Calculations with LDA in GPAW are used to find at which strain along [0001] under uniaxial stress the minimum direct gap of SnC (P6_3mc) comes to 0.958 eV, within 0.010 eV. The crystal structures had been relaxed with PBEsol before these calculations. Runs could be performed at -1.2, 0, +1.2 and +2.4 % and at no other settings.

At 0 %, the first run yields 0.908 eV. Too low as it stands, the result leaves the direction open, so the next run is placed at +1.2 %. It gives 0.806 eV. Turning in the other direction, a run at -1.2 % gives 0.965 eV. Since this is within the tolerance of the target value, the search was complete after three runs.

Below, each of the runs described in this section is listed in the order in which it was made.

```json
[
  {"strain (%)": 0, "minimum direct gap (eV)": 0.908},
  {"strain (%)": 1.2, "minimum direct gap (eV)": 0.806},
  {"strain (%)": -1.2, "minimum direct gap (eV)": 0.965}
]
```